The task is to find the biaxial strain in its plane at which the minimum direct gap of Ga3Te2Se (single layer) reaches 1.01 eV, within 0.02 eV. This is answered by calculations with PBE in VASP. A run may be performed at each of the settings 0, +1.5, +3 and +4.5 %, but at no other setting.

Starting at 0 %, the calculation gives 1.42 eV.

The first run, at the extreme setting, gave a value that was too high, which leaves only one direction open. The run at +3 % comes next and yields 1.20 eV.

The straight line through the two most recent results meets the target at roughly +5.6 %. At +4.5 %, the nearest setting available, the result is 1.00 eV.

This lies within the tolerance of the target value, and no further runs are needed.

A complete list of the runs, given in the order in which they were performed, is provided in the table below.

| strain (%) | minimum direct gap (eV) |
|---|---|
| 0 | 1.42 |
| 3 | 1.20 |
| 4.5 | 1.00 |